Find the share of In replaced by Sc at which In2O3 (Pbcn) has a lattice parameter c of 5.50 Å, within 0.01 Å. The runs use r2SCAN in VASP 6.6.1. The available settings are limited to 0, 25, 50, 75 and 100 %.

Start at 25 %: the result is 5.59 Å.

The value is above the target, but one point gives no direction. A second run at 50 % gives 5.56 Å.

A straight line through the last two runs reaches the target at about 100 %. The nearest available setting is 100 %, which gives 5.50 Å.

This lies within the tolerance, so the search ends after three runs.